Using PBEsol in the unnamed code, we vary the share of Ti replaced by Sn for TiO2 (rutile) until its volume per atom comes to 10.35 Å³, within 0.09 Å³. We can run the calculations at 0, 25, 50, 75 and 100 %, and at no other settings.

Our first run is at 75 %. It yields 11.73 Å³. Too high so far, and with one point the direction is unknown. The run at 25 % gives 10.80 Å³. A straight line through the last two runs reaches the target at about 1 %. The nearest available setting is 0 %, which gives 10.33 Å³. That meets the target: at 0 %, the result is 10.33 Å³, after three runs in all.